The task is to find the biaxial strain in the (0001) plane that brings the density of Sn4SeS7 (R3m) to 4.49 g/cm³, within 0.01 g/cm³. Each run is a calculation with PBEsol in VASP. The allowed settings are 0, +1.2, +2.4 and +3.6 %, and no others.

At +3.6 %, the calculation gives 4.33 g/cm³. We have a value that is too low. It is known that stretching a crystal usually lowers its density. That points the search toward +2.4 %. With +2.4 % we obtain 4.41 g/cm³. A linear estimate from the last two runs gives about +1.2 %. The nearest setting we can use is +1.2 %. There the value is 4.49 g/cm³. The result agrees with the target 4.49 g/cm³ within the tolerance. We stop after three runs.